Target: a strain normal to the plane of 0.423 % ± 0.050 % for Ga5Sb2As3 (R3m). The setting varied is biaxial strain in the (0001) plane, and each run is a PBE calculation in VASP. The available settings are limited to -1, -0.5, +0.5 and +1 %.

The first run, at −0.5 %, gives 0.228 %.

The value so far is too low. Since a crystal that is stretched in a plane usually gets thinner across it, the next run used −1 %, which gave 0.452 %.

This meets the target within the tolerance, and the search finished after two runs.

By interpolation, the value of exactly 0.423 % corresponds to roughly −0.935 %.